We look for the thickness of a film with (11-20) faces that brings the electron affinity of LaYO3 (P3m1) to 1.35 eV (tolerance 0.01 eV), using PBE in Quantum ESPRESSO. Runs are possible only at 3.8, 5.7, 7.6 and 9.5 Å.

At 3.8 Å, the first result is 1.55 eV.

The first run sits at an end of the available range, and its value is too high. This leaves settings on one side only. The next run uses 5.7 Å and gives 1.40 eV.

The direction is right, but the step is too short. At 7.6 Å, the value becomes 1.35 eV.

This lies within the tolerance, so the search ends after three runs.